Task: find the strain along [001] under uniaxial stress at which Ba2TiSnO6 (P4/mmm) has a band gap of 3.161 eV (tolerance 0.010 eV). Calculations are run with HSEsol in the unnamed code. Geometries: relaxed earlier with PBE. Calculations can be carried out at -1.2, 0, +1.2 and +2.4 % and at no other settings.

The search begins at +2.4 %, which gives 2.954 eV. The first run was made at an end of the available range and gave a value that was too low, so only settings on one side remain. +1.2 % was run next and gave 3.070 eV. The linear estimate is about +0.3 %. Nearest setting: 0 %. Result: 3.167 eV. This falls within the tolerance, so no further settings were tried.

All runs are collected below in the order performed.

| strain (%) | band gap (eV) |
|---|---|
| 2.4 | 2.954 |
| 1.2 | 3.070 |
| 0 | 3.167 |